At which strain along [010] under uniaxial stress does the minimum direct gap of Al3AsPN (Imm2) come to 1.255 eV, within 0.006 eV? This is answered by MVS calculations carried out in VASP 6.6.1. Structures relaxed beforehand with r2SCAN were used. Runs are restricted to -1, -0.5, 0, +0.5 and +1 %, and no other settings can be used.

At 0 %, a value of 1.241 eV is obtained. Too low. A second run at +0.5 % is needed to establish the direction and gives 1.256 eV. This is within the tolerance, and the search ends. An exact 1.255 eV would correspond to about +0.467 %, as interpolated between the runs.